## Picking a crystal by formation energy from crystals that contain hafnium

Among 11 crystals that contain hafnium, I want the one whose formation energy comes to −3.2154 eV/atom within 0.1000 eV/atom. The formation energy is calculated with SevenNet-0 in SevenNet, candidate by candidate. Earlier calculations give the following mean nearest-neighbour distance for the candidates:

```
candidate            mean nearest-neighbour distance (Å)
HfAg3 (Cu3Au type)                                  2.97
ZrHf2CN2 (Imm2)                                     2.28
HfZn3AlGa2 (C2/m)                                   2.80
Zr2HfSn3O9 (Cmmm)                                   2.15
HfTa2NbMo4 (P4/mmm)                                 2.81
Zr3HfAlInN2 (P3m1)                                  2.46
Hf2TaNb2N5 (Imm2)                                   2.20
Zr5HfAgAu2 (Fmm2)                                   3.01
BaSc2HfO6 (I-42m)                                   2.14
SrZrHfPbO6 (F-43m)                                  2.25
SrHf2PbO6 (I-42m)                                   2.20
```

My choice follows earlier results for crystals that contain hafnium, in which a larger mean nearest-neighbour distance mostly came with a higher formation energy.

For SrZrHfPbO6, the first candidate, the formation energy is −2.9068 eV/atom. That is above the target. I move to a smaller mean nearest-neighbour distance and take Zr2HfSn3O9 (2.15 Å), which gives −2.3849 eV/atom. For Zr2HfSn3O9 the value went the wrong way despite its mean nearest-neighbour distance, so the rule of thumb does not hold every time. The search continues. Since the value is too high, I pick BaSc2HfO6, whose mean nearest-neighbour distance is smaller at 2.14 Å. Result: −3.2531 eV/atom. This crystal meets the target of −3.2154 eV/atom, and the search is over.